We seek the pressure that brings the mean nearest-neighbour distance of SnPbO3 (cubic perovskite) to 2.182 Å, within 0.002 Å, using PBEsol calculations in Quantum ESPRESSO. Runs can be made only at 0, 3, 6 and 9 GPa.

First run, at 0 GPa: 2.205 Å.

The value so far is too high. Since pressure usually brings the atoms closer together, the next setting is 3 GPa, on the side this indicates. It gives 2.192 Å.

The last two runs, joined by a straight line, put the target near 5.3 GPa. Run at 6 GPa, the closest available: 2.181 Å.

This is within the tolerance, and the search ends.